### Choosing the strain along a shortest lattice vector under uniaxial stress for a desired film height in InS (single layer)

Using CHGNet 0.3.0 as run in the chgnet package, calculations are performed for InS (single layer) at several values of the strain along a shortest lattice vector under uniaxial stress until its film height lies within 0.01 Å of 5.19 Å. It should be kept in mind that the runs are restricted to the settings -2.4, -1.2, 0, +1.2 and +2.4 %.

As a starting point, a run at 0 % yields 5.13 Å. The value lies below the target. Since one run alone does not indicate the direction to take, a second calculation is done at +2.4 %, which gives 5.09 Å. Drawing a straight line through the last two runs places the target near −3.6 %. The closest setting that can be used is −2.4 %, and there the result is 5.19 Å. This is within the tolerance, and the search ends here after three runs.